Take Si4SnC5 (I-4m2). Which biaxial strain in the (001) plane gives it a volume per atom of 11.69 Å³, to within 0.02 Å³? We'll find out by running MACE-MPA-0 in MACE. The choices are -1.5, -0.75, 0, +0.75 and +1.5 %. Those are the only settings we can run.

First run: +0.75 %. Result: 11.65 Å³.

So far the value is too low. We know that stretching a crystal usually gives it more volume. So the next setting is +1.5 %. It gives 11.74 Å³. So the search ends without a match. The target is 11.69 Å³. It sits between +0.75 % and +1.5 %. There is no setting between those two. The best we have is +0.75 %, which gives 11.65 Å³. A linear estimate puts the target at about +1.08 %.